**Matching a set density of states near the Fermi level: survey of crystals of space group I4mm**

We require a crystal, from 11 crystals of space group I4mm, whose density of states near the Fermi level is 0.095 states/eV per atom (tolerance 0.010 states/eV per atom). Each candidate is calculated in turn with SIESTA at the AM05 level. The mean atomic mass of each candidate is already known and is listed below.

| candidate | mean atomic mass (u) |
|---|---|
| LaAl3Ag | 65.5 |
| WSiGe | 94.9 |
| HfWS5 | 74.7 |
| SrHfCuO4 | 56.2 |
| Ba4BiSb | 146.7 |
| HfWSi | 130.1 |
| LaAl3Cu | 56.7 |
| SrGa3Pt | 98.4 |
| LaAl3Au | 83.4 |
| HfWSe5 | 108.2 |
| BaGa3Pt | 108.3 |

Past results for crystals of space group I4mm suggest that a higher mean atomic mass mostly means a higher density of states near the Fermi level, and this is used to guide the search.

The first candidate is WSiGe, with a density of states near the Fermi level of 0.163 states/eV per atom.

The value exceeds the target. We therefore moved to LaAl3Au, whose mean atomic mass is lower at 83.4 u, and obtained 0.257 states/eV per atom.

LaAl3Au went the wrong way, against the expected trend. Evidently the mean atomic mass does not decide the matter alone. Being too high, this points towards a lower mean atomic mass. The candidate SrHfCuO4, with a mean atomic mass of 56.2 u, gives 0.102 states/eV per atom.

That matches the target of 0.095 states/eV per atom, so this is the crystal being looked for.